### Selecting from crystals of space group Cm that contain tin by Young's modulus

The workflow calculates the Young's modulus of 8 crystals of space group Cm that contain tin, one at a time. It stops when a result lies within 6.00 GPa of 49.30 GPa. The calculations use PET-OMat-S in UPET 0.3.1.

Earlier calculations give the volume per atom for every candidate. They are listed below.

\begin{tabular}{lr}
\hline
candidate & volume per atom (Å³) \\
\hline
Si2GeSnC2 & 15.4 \\
Ni3SiSn3 & 16.8 \\
SiGe2Sn3N8 & 11.6 \\
Si2Ge3Sn5 & 29.1 \\
TiReSnTe6 & 32.1 \\
CuAu2Sn3 & 22.4 \\
Cu3Sn2Sb2 & 20.7 \\
Ga3Sn & 23.1 \\
\hline
\end{tabular}

In earlier results for crystals of space group Cm that contain tin, the volume per atom and the Young's modulus mostly move in opposite directions. Candidates with a larger volume per atom are therefore expected to have a lower Young's modulus. This guides the choice.

Candidate one is Si2GeSnC2. It yields 188.69 GPa. The target is lower than this result. The next choice is Ga3Sn, whose volume per atom is larger, at 23.1 Å³. It gives 48.20 GPa. Its result matches the target of 49.30 GPa within the tolerance. This crystal is the one sought.